**TiTaCo12W2 (Amm2): finding the biaxial strain in the (001) plane that gives a chosen in-plane stress**

This section determines the biaxial strain in the (001) plane at which TiTaCo12W2 (Amm2) attains an in-plane stress of -4.3 GPa, with a tolerance of 0.9 GPa. All runs use PBEsol in VASP. Calculations can be run only at the settings -1.5, -0.75, +0.75 and +1.5 %.

The search starts at +1.5 %, where the value is 8.3 GPa. At this stage the value is too high. Because more stretching needs more tensile stress, the search moves to +0.75 %. The result is 4.3 GPa. By a linear estimate, the target lies at about -0.86 %. The closest setting we can use is -0.75 %, which gives -4.5 GPa. This meets the target of -4.3 GPa within the tolerance. The search stops after three runs.